Sought is the strain along [110] under uniaxial stress at which BN (zinc blende) has a mean nearest-neighbour distance of 1.5535 Å (within 0.0010 Å). Calculations with PBEsol in Quantum ESPRESSO 7.5 are used for this. The runs are restricted to -3, -2, -1 and 0 %.

The first run is made at 0 %, and 1.5620 Å is obtained. Because stretching a crystal usually moves its atoms apart, a value that is too high indicates on which side the next setting should lie. The setting -1 % was taken and yielded 1.5535 Å. The result lies close enough to the target, and no further runs are needed. In total, two runs were made.